The aim here is to find the strain along [001] under uniaxial stress at which the transverse strain of Ba2HfPbO6 (P4/mmm) reaches 0.28 %, to within 0.05 %. This was done with calculations using r2SCAN+SOC in the unnamed plane-wave code. Because the available runs cover just -2.4, -1.2, +1.2 and +2.4 %, the question can only be answered to the resolution of these settings.

I started at +1.2 %, which gives -0.26 %. It is known that a crystal that is stretched in one direction usually shrinks across it. As the result up to this point was too low, this pointed towards -1.2 %, which gave 0.27 %. As this falls within the tolerance, no further runs were needed.